Setting the band gap of GaBP2 (P3m1) by adjustment of biaxial strain in the (0001) plane

Calculations with PBEsol in Quantum ESPRESSO are used to find the biaxial strain in the (0001) plane that brings the band gap of GaBP2 (P3m1) to 0.433 eV within 0.010 eV. Calculations are available only at the following settings: 0, +1, +2 and +3 %.

An initial run is made at 0 % and gives 0.235 eV. The first run used the setting at one end of the available range, and its result was too low. Only settings on one side therefore remain, and the next run uses +2 %. It gives 0.430 eV. With 0.430 eV at +2 %, the result lies within the tolerance, and the search is concluded after two runs.